We search for the biaxial strain in the (0001) plane that brings the volume per atom of GaInP2 (P3m1) to 25.354 Å³ within 0.090 Å³, using PBE in VASP 6.6.1. The available runs cover 0, +1.5, +3 and +4.5 % and no settings in between.

The first run, at 0 %, gives 23.617 Å³. The current result is too low, and stretching a crystal usually gives it more volume. The search therefore tries +3 % next and obtains 24.752 Å³.

From the last two runs, a linear estimate gives about +4.6 %. The closest setting is +4.5 %, and it gives 25.334 Å³. The result lies within the tolerance, which ends the search after three runs.

The following table collects all runs from this study in the order they were carried out.

| strain (%) | volume per atom (Å³) |
|---|---|
| 0 | 23.617 |
| 3 | 24.752 |
| 4.5 | 25.334 |